# Identifying a crystal with a specified Debye temperature among crystals of space group C2/m that contain nitrogen

Calculations with PET-OMat-S in UPET were used to find which of 12 crystals of space group C2/m that contain nitrogen has a Debye temperature of 515 K, within 9 K. We calculated one candidate at a time.

Each candidate is listed below with its known mean atomic mass.

```
candidate    mean atomic mass (u)
Y2Al4GaInN8                 36.40
ZrHf4TiN6                   78.09
Sc3Ga2N5                    34.43
Ta4WMo3N8                   81.72
Zr2HfCN2                    66.83
Ti4CN3                      30.69
Hf5SnN6                     91.27
Zr5HfN6                     59.89
ZrNbN2                      53.04
Hf4CN3                      96.00
Zr4CN3                      52.37
Y3Al4N7                     33.76
```

Among crystals of space group C2/m that contain nitrogen, a higher mean atomic mass mostly goes with a lower Debye temperature, according to earlier results. We use this to guide the search.

The first calculation, for Hf5SnN6, gave 391 K. Since the value was below the target, we chose a crystal with a lower mean atomic mass. The choice was Zr2HfCN2, at 66.83 u, which gave 580 K. Drawing a straight line through the last two results gives a mean atomic mass of about 75.24 u for the target. We chose ZrHf4TiN6, at 78.09 u, and obtained 509 K. It is therefore the crystal that was looked for. The search required three runs.